The task is to find the biaxial strain in the (0001) plane at which ZnTe (wurtzite) has a density of 5.699 g/cm³, within 0.010 g/cm³. The runs use PBE+D3(BJ) in GPAW. Results can be obtained for 0, +0.8, +1.6 and +2.4 %, and for no other settings.

Run one is made at +2.4 % and gives 5.531 g/cm³. So far the result is too low, and stretching a crystal usually lowers its density. This points to +1.6 % as the next setting. It gives 5.596 g/cm³. Drawing a straight line through the last two results puts the target at about +0.33 %, so 0 % is run next and gives 5.729 g/cm³. Between 0 % and +1.6 % the result crosses the target, so the next run is at +0.8 %. It gives 5.662 g/cm³. Final answer: none of the settings works. The results for 0 % and +0.8 %, two neighbouring settings, bracket the target of 5.699 g/cm³, but both lie outside the tolerance. The best is 0 %, with 5.729 g/cm³. Linear interpolation reaches the target at roughly +0.36 %.

All runs described above are listed below in the order in which they were made.

```
strain (%)  density (g/cm³)
2.4                   5.531
1.6                   5.596
0                     5.729
0.8                   5.662
```